For SiSb2O7 (P6_3/m), the task is to tune the share of Sb replaced by As until the lattice parameter a is 4.86 Å, within 0.01 Å. Each setting is calculated with PBEsol in CP2K 2026.2. We can run the calculation at 0, 25, 50, 75 and 100 %, but not at settings between these values.

A first run at 75 % yields 4.91 Å.

That is too high, and one run does not tell us which way to go, so we made a second run at 50 %. It gives 4.96 Å.

Taking a straight line through the last two runs, we expect the target near 100 %. The run at 100 %, the nearest setting available, gives 4.86 Å.

The value is within the tolerance, and we stopped the search at this point, after three runs in total.

The following table gives every run from this report, listed in the order in which it was done.

```
share replaced (%),a (Å)
75,4.91
50,4.96
100,4.86
```